### Finding the biaxial strain in the (11-20) plane that gives ZrCo6Ge6 (P6/mmm) the wanted in-plane stress

For ZrCo6Ge6 (P6/mmm), we search for the biaxial strain in the (11-20) plane that gives an in-plane stress of -3.6 GPa within 0.6 GPa, calculating each setting with PET-OMAD-S in UPET 0.3.1. Keep in mind that calculations are available only at -1.6, -0.8, +0.8 and +1.6 %, so the answer has to be one of these settings.

At +1.6 %, the first calculation yields 5.8 GPa. So far the result is too high. Recall that more stretching needs more tensile stress. Following that, we try +0.8 % next and obtain 3.0 GPa. A straight line through the last two runs reaches the target at about -1.09 %. The nearest available setting is -0.8 %, which gives -3.2 GPa. At -0.8 % we obtain -3.2 GPa, which is close enough to -3.6 GPa. The search took three runs.